Let us find, among 15 crystals of four elements, one whose mean nearest-neighbour distance is 2.538 Å within 0.040 Å. We calculate the candidates one by one with r2SCAN in GPAW. We already know the mean atomic mass of every candidate, as listed below.

```json
[
  {"candidate": "Mg3Zn3Te5S (P3m1)", "mean atomic mass (u)": 78},
  {"candidate": "Hf2Ti4CN (P-3m1)", "mean atomic mass (u)": 72},
  {"candidate": "AlInAsP (Pmm2)", "mean atomic mass (u)": 62},
  {"candidate": "Hf2Nb2Mo2C5 (Cm)", "mean atomic mass (u)": 72},
  {"candidate": "TiSnPb2O6 (Fm-3m)", "mean atomic mass (u)": 68},
  {"candidate": "GeBiSbTe4 (I-4m2)", "mean atomic mass (u)": 131},
  {"candidate": "CsRbPtI6 (F-43m)", "mean atomic mass (u)": 131},
  {"candidate": "VW2Si4Ge2 (C2/m)", "mean atomic mass (u)": 75},
  {"candidate": "MgIn4CdS8 (F-43m)", "mean atomic mass (u)": 61},
  {"candidate": "Al2Ga2SbAs3 (P3m1)", "mean atomic mass (u)": 67},
  {"candidate": "In4Cu4Se7S (Imm2)", "mean atomic mass (u)": 81},
  {"candidate": "Ca2ScNbO6 (P4/mmm)", "mean atomic mass (u)": 31},
  {"candidate": "ZnHgTeS (Pmm2)", "mean atomic mass (u)": 106},
  {"candidate": "Al4SbAs2P (Amm2)", "mean atomic mass (u)": 51},
  {"candidate": "Ge2PbTe2Se (P3m1)", "mean atomic mass (u)": 114}
]
```

Earlier results for crystals of four elements show that those with a higher mean atomic mass mostly have a larger mean nearest-neighbour distance. We use this to guide the choice.

As a first try we take Ge2PbTe2Se. The calculated mean nearest-neighbour distance is 2.855 Å.

That's above the target. Next is In4Cu4Se7S, whose mean atomic mass is lower at 81 u, and it gives 2.434 Å.

This is too low, so a crystal with a higher mean atomic mass is chosen next: ZnHgTeS, with a mean atomic mass of 106 u. It gives 2.506 Å.

That matches the target of 2.538 Å, so the search ends with this crystal.